Using SIESTA 5.4.2 with LDA, candidates among 12 crystals with the zinc-blende structure are calculated one by one until one has a lattice parameter a of 6.506 Å, within 0.090 Å. Already available for all candidates is the mean atomic mass:

```
candidate	mean atomic mass (u)
LiBr	43.4
ZnTe	96.5
InTe	121.2
GeTe	100.1
CO	14.0
AlN	20.5
HgTe	164.1
InSi	71.5
CdTe	120.0
GeC	42.3
NiSi	43.4
AlAs	51.0
```

Among crystals with the zinc-blende structure, a higher mean atomic mass mostly goes with a larger lattice parameter a, according to earlier results. The choice follows this.

For InSi, taken first, the lattice parameter a is 5.982 Å.

The result lies below the target. The next candidate therefore has a higher mean atomic mass: ZnTe, at 96.5 u, which gives 6.060 Å.

The result is below target. Next comes CdTe, whose mean atomic mass is higher at 120.0 u, and it gives 6.425 Å.

Close enough to 6.506 Å, so this crystal is the answer. Stopped after three runs.